### Density of FeIr (R-3m) as a function of biaxial strain in the (0001) plane

The question is this. At what biaxial strain in the (0001) plane does the density of FeIr (R-3m) reach 16.93 g/cm³, within 0.09 g/cm³? We answer it with PET-OMat-S calculations in UPET 0.3.1. The available settings are -3, -1.5, 0, +1.5 and +3 %. No others can be run.

At 0 %, the starting point, the value is 16.12 g/cm³. So far the value is too low. Since stretching a crystal usually lowers its density, the search moves to -1.5 %. The result is 16.47 g/cm³.

From the last two runs, a linear estimate gives roughly -3.5 %. The closest setting we can use is -3 %. There the value is 16.87 g/cm³. That is close enough to 16.93 g/cm³. The search stops after three runs.